For LaOs4Sb12 (Im-3), runs with r2SCAN in VASP 6.6.1 were used to locate the pressure that gives a lattice parameter a of 9.3473 Å ± 0.0100 Å. Calculations are available only at the following settings: 0, 2, 4, 6 and 8 GPa.

The first run, at 0 GPa, gives 9.3662 Å. As pressure usually shortens the lattice parameters, and the value obtained so far was too high, the search continued with 4 GPa. The result was 9.2626 Å. The target lies between the results at 0 GPa and 4 GPa, so the next run is made at 2 GPa, between them. It gives 9.3122 Å. The search ends without a match. Settings 0 GPa and 2 GPa are neighbours, and their results bracket 9.3473 Å, yet both fall outside the tolerance. Linear interpolation places the target at roughly 0.7 GPa. The nearest result is that of 0 GPa, namely 9.3662 Å.